Target: an electron affinity of 2.05 eV for SiC (wurtzite), within 0.04 eV. The thickness of a hydrogen-capped film with (10-10) faces is varied, and each run is calculated with PBE+D3 in CP2K. The crystal structures were relaxed beforehand with PBE. Calculations are available only at 5.4, 8, 10.7 and 13.4 Å.

The first run, at 13.4 Å, gives 2.20 eV. With the value of the first run too high at the extreme setting, the search can proceed in one direction only. It continues with 10.7 Å, giving 2.08 eV. With the target of 2.05 eV met within tolerance, no further run is needed. The search took two runs.